Target: a mean nearest-neighbour distance of 2.7122 Å ± 0.0007 Å for WMoTe4 (single layer). The setting varied is biaxial strain in its plane, and each run is a PBEsol calculation in GPAW 26.7.0. The available settings are limited to -1.5, -0.75, 0, +0.75 and +1.5 %.

The search begins at 0 %, which yields 2.7202 Å. The current value is too high, and stretching a crystal usually moves its atoms apart. The search therefore continued with -0.75 %, which produced 2.7168 Å. A straight line through the last two runs reaches the target at about -1.76 %. The nearest available setting is -1.5 %, which gives 2.7126 Å. This meets the target within the tolerance, and the search finished after three runs.